Using GPAW with PBE+D3(BJ), we searched for the strain along [1-100] under uniaxial stress that brought the maximum zone-centre phonon frequency without LO shift of WMoO4 (P-6m2) to 724.5 cm⁻¹, within a tolerance of 0.5 cm⁻¹. Only the settings -1, -0.5, 0, +0.5 and +1 % were available for the calculations.

At +1 %, the initial run resulted in 717.0 cm⁻¹.
With the first result too low at an end of the available range, all remaining candidates lay on a single side. 0 % was tried next and gave 721.8 cm⁻¹.
A straight line through the last two runs reached the target at about -0.56 %. The nearest available setting, -0.5 %, gave 724.2 cm⁻¹.
This value fell within the tolerance, so the search was concluded after three runs.